### The ionisation energy across films with (100) faces and the crystal closest to a target

Which of these 13 films with (100) faces has an ionisation energy of 6.02 eV, within 0.10 eV? We calculate the ionisation energy one candidate at a time with rSCAN in GPAW 26.7.0. We used structures already relaxed with PBEsol and did not relax them again.

Earlier calculations provide the band gap for every candidate, listed in the following table.

| candidate | crystal structure | film | band gap (eV) |
|---|---|---|---|
| HfO2(100) | P4_2/nmc | 10.7 Å | 4.28 |
| AlGa2As3(100) | Imm2 | 10.1 Å | 1.04 |
| Zn3Se2S(100) | Cmc2_1 | 17.6 Å | 2.52 |
| GaInTeS(100) | Pmn2_1 | 8.2 Å | 0.63 |
| CsSrBr3(100) | Pnma | 8.4 Å | 4.84 |
| SiGe(100) | Iba2 | 6.8 Å, H-capped | 0.78 |
| GaAlP2(100) | Pmn2_1 | 5.8 Å | 1.41 |
| AlGaO3(100) | C2/m | 17.5 Å | 3.90 |
| TiO2(100) | P4_2/mnm | 4.6 Å | 3.72 |
| BaCu2S2(100) | I4/mmm | 7.7 Å | 0.69 |
| Al2O3(100) | C2/m | 11.5 Å | 5.14 |
| LiSbBr2F2(100) | Pmn2_1 | 7.8 Å | 3.52 |
| BaLiTeF(100) | P4/nmm | 4.5 Å | 2.56 |

The choice follows a trend seen for films with (100) faces. Earlier results show that a larger band gap mostly comes with a higher ionisation energy.

Starting with AlGa2As3(100), we get 5.39 eV. That is too low, so the next pick has a larger band gap: GaAlP2(100), at 1.41 eV. It gives 6.00 eV. That is close enough to 6.02 eV. This crystal is the answer, and the search took two runs.